Finding the biaxial strain in the (100) plane that gives AlB5N6 (Cm) a chosen density

Calculations with GFN1-xTB in tblite 0.8.0 are used to find the biaxial strain in the (100) plane at which the density of AlB5N6 (Cm) comes to 3.564 g/cm³, within 0.009 g/cm³. Calculations can be run only at the settings -3.6, -2.4, -1.2 and 0 %, so the answer has to be taken from among these values.

At -1.2 %, the first run yields 3.437 g/cm³.

Here the value is too low, and stretching a crystal usually lowers its density. This points to -3.6 % as the next setting, which yields 3.563 g/cm³.

This is close enough to the target to fall within the tolerance, and the search finishes with two runs.